Pressure and the density of BaTe (rock salt)

The task is to find the pressure at which BaTe (rock salt) has a density of 5.29 g/cm³, to within 0.01 g/cm³. Calculations with r2SCAN, run in VASP 6.6.1, are used for this. Calculations are available only at the following settings: 0, 0.5, 1 and 2 GPa.

A first calculation at 0.5 GPa gives 5.07 g/cm³. So far the value is too low. It is known that pressure raises the density. The search therefore moves to 2 GPa, with the result 5.29 g/cm³. The result lies within the tolerance of the target value, and the search stops after two runs.